The question was at which thickness of a film with (11-20) faces the surface energy of InAlN2 (P3m1) reached 1.333 J/m², within 0.005 J/m². We answered it with PET-OMat-S calculations in UPET. We could run the calculations at 5, 6.6, 8.3 and 9.9 Å and at no other settings.

The search began at 9.9 Å, which gave 1.297 J/m². The first run sat at the edge of the available settings, and its value came out too low. That left one side to search. 6.6 Å came next and gave 1.345 J/m².

One result at 6.6 Å was on one side and one at 9.9 Å on the other. We ran at 8.3 Å, between them, and got 1.333 J/m². That met the tolerance. The search was over after three runs.